For PtSb (NiAs type), I searched for the biaxial strain in the (11-20) plane that brings the strain normal to the plane to 1.104 % ± 0.200 %. All runs used PBE in CP2K 2026.2. In this setup, runs are possible only at -2, -1, +1 and +2 %.

Starting point: −2 %, result 2.332 %. At this point the result is too high. I know that a crystal that is stretched in a plane usually gets thinner across it, so the next setting to try is −1 %. It gave 1.161 %. The result lies within the tolerance of the target, so no further runs are needed.